At which biaxial strain in the (001) plane does the strain normal to the plane of Zr2InCoNi (Cmmm) attain 1.74 %, within a tolerance of 0.20 %? This question is addressed by PBEsol calculations in VASP. In the present work, only the settings -1.5, -0.75, +0.75 and +1.5 % were accessible to calculation.

We begin at +0.75 %, which gives -0.80 %. The value obtained so far is too low. Since a crystal that is stretched in a plane usually gets thinner across it, the next run used -0.75 %, which gave 0.86 %.

A linear estimate based on the last two runs places the target near -1.55 %. The closest available setting is -1.5 %, which yields 1.79 %. This value lies within the tolerance, and the search therefore ends after three runs.